The aim is to find which of 11 crystals that contain zinc has a formation energy of −0.51 eV/atom, within 0.09 eV/atom. The formation energy is calculated with PBEsol in VASP 6.6.1, one candidate at a time.

For all candidates, the mean atomic mass is known in advance, as shown below.

| candidate | mean atomic mass (u) |
|---|---|
| Na2CaZnF6 (P4/mmm) | 26.54 |
| ZnBeS2 (Pmc2_1) | 34.63 |
| Zn2SeS (P2) | 60.45 |
| MnZnTe2 (Pmmm) | 93.88 |
| K2ZnCdBi2 (P-6m2) | 112.32 |
| Zn3Cd3Te5S (Cm) | 100.29 |
| Mg3ZnSiGeO8 (P3m1) | 26.21 |
| ZnCdNiSn (P3m1) | 88.80 |
| Zn6TeSe3S2 (Pm) | 68.41 |
| ZnPbS2 (P3m1) | 84.17 |
| TbZn2Ge (Heusler) | 90.58 |

Earlier results for crystals that contain zinc show that those with a higher mean atomic mass mostly have a higher formation energy. This trend guides the choice of the next candidate.

The search starts with Mg3ZnSiGeO8. Its calculated formation energy is −2.40 eV/atom.

To raise the value toward the target, we move to a higher mean atomic mass with ZnCdNiSn, whose mean atomic mass is 88.80 u. Its result is −0.04 eV/atom.

Joining the last two results with a straight line points to a mean atomic mass of about 76.34 u. Among those still untried, ZnPbS2 (84.17 u) is nearest, and its result is −0.49 eV/atom.

This is the crystal the search was looking for, so no further candidates need to be checked.